Which of 17 films that contain magnesium has a minimum direct gap of 1.89 eV, within 0.10 eV? We calculate the minimum direct gap one candidate at a time with PBEsol in Quantum ESPRESSO 7.5.

The table below lists the mean nearest-neighbour distance for each candidate, taken from earlier calculations.

| candidate | crystal structure | film | mean nearest-neighbour distance (Å) |
|---|---|---|---|
| Mg2SeS(11-20) | R-3m | 7.5 Å | 2.48 |
| MgZnTe2(11-20) | R3m | 11.0 Å | 2.65 |
| Mg4InSb(11-20) | R-3m | 4.8 Å | 2.82 |
| Mg5ZnO6(100) | C2/m | 6.3 Å | 2.10 |
| MgTiO3(11-20) | R-3 | 7.6 Å | 1.88 |
| La2MgTiO6(010) | P2_1/c | 5.6 Å | 1.99 |
| Ba2MgSO6(110) | Fm-3m | 11.0 Å | 1.94 |
| MgV2O6(010) | C2/m | 5.2 Å | 1.72 |
| Mg2Cd3O5(001) | – | 12 Å, Mg at the surface | 2.20 |
| Mg2P2O7(110) | C2/m | 10.0 Å | 1.63 |
| MgSe(11-20) | wurtzite | 10.5 Å | 2.53 |
| MgZn2P2(11-20) | P-3m1 | 9.8 Å | 2.43 |
| MgSnO3(0001) | R-3 | 14.1 Å | 2.01 |
| MgZn2Se3(010) | Imm2 | 6.1 Å | 2.41 |
| Mg2CdO3(010) | Immm | 6.7 Å | 2.15 |
| CaMgSi(001) | Pnma | 8.2 Å | 2.75 |
| Mg2ZnCdO4(11-20) | R-3m | 6.1 Å | 2.04 |

For films that contain magnesium, earlier calculations suggest that the mean nearest-neighbour distance and the minimum direct gap tend to move in opposite directions: a larger mean nearest-neighbour distance mostly means a smaller minimum direct gap. That guides which candidate to try.

1. Our first calculation is for MgTiO3(11-20) and gives 2.89 eV.
2. The result is too high, so the next mean nearest-neighbour distance should be larger. Mg2CdO3(010) has 2.15 Å. It gives 1.86 eV.

With that, the crystal we were after is found, after two runs.